The task is to find, among 12 crystals of space group Cm, a crystal whose maximum instantaneous d-shell moment is 1.439 μB to within 0.020 μB. The maximum instantaneous d-shell moment is computed with PBEsol+DMFT in w2dynamics 1.1.5 on the bands of Quantum ESPRESSO 7.5, one crystal after another. The crystal structures had been relaxed with r2SCAN before these calculations. The DMFT results are for the paramagnetic state at 600 K.

From earlier calculations we have the following values of maximum lasting d-shell moment for the candidates.

| candidate | max. lasting moment of a d shell (μB) |
|---|---|
| TaV3B4 | 0.074 |
| Nb3VN5 | 0.589 |
| AlNiCu3 | 0.245 |
| Ta3NbN5 | 0.041 |
| TiW2CN2 | 0.000 |
| Ti5SeS3 | 0.225 |
| Zr3Hf4TiO4 | 0.079 |
| Zr2V2SeS7 | 0.969 |
| Ta3VN5 | 0.666 |
| Hf2NbVN4 | 0.437 |
| NbW2CN2 | 0.015 |
| FeCoNi4Pt3 | 2.655 |

For crystals of space group Cm, earlier results suggest a simple rule: a larger maximum lasting d-shell moment usually means a larger maximum instantaneous d-shell moment. We let this rule steer the search. The first candidate is TaV3B4, and its maximum instantaneous d-shell moment comes out as 1.781 μB. The value exceeds the target, so TiW2CN2, with a smaller maximum lasting d-shell moment of 0.000 μB, comes next and gives 1.451 μB. The search ends here, since this is the crystal we wanted.